Finding a crystal with a given band gap among crystals of space group I-4m2

It was to be found which of 12 crystals of space group I-4m2 reaches a band gap of 0.54 eV, within 0.03 eV. For this, the candidates were calculated one at a time with PW91, using SIESTA 5.4.2. The crystal structures had been relaxed with PBEsol before these calculations were made. Below, each candidate is given with its mean atomic mass, which was known in advance.

```
candidate   mean atomic mass (u)
SiGe                          50
BaFeCoAs2                     80
Ga5SbAs2P2                    68
KMnAgS2                       53
In3SbAs2                     103
KMnAuS2                       71
In5SbAs2P2                    91
B5SbAs2P2                     39
BaCoNiAs2                     81
LaTaSi2O8                     42
Si3GeSn2                      66
KMnCuS2                       44
```

The candidates were chosen with the help of earlier results for crystals of space group I-4m2, in which a higher mean atomic mass mostly goes together with a smaller band gap. First, LaTaSi2O8 was calculated, with a result of 3.03 eV. The result exceeded the target, and In5SbAs2P2, whose mean atomic mass was 91 u, was chosen for its higher mean atomic mass. It gave 0.00 eV. By a linear estimate through the last two results, the target lies at a mean atomic mass of about 82 u. Among the remaining candidates, BaCoNiAs2 is closest, at 81 u, and gave 0.00 eV. Too low, so the search moved to a lower mean atomic mass, choosing Ga5SbAs2P2 at 68 u. It gave 0.55 eV. The target of 0.54 eV is met within the tolerance, so this crystal is the one that was sought.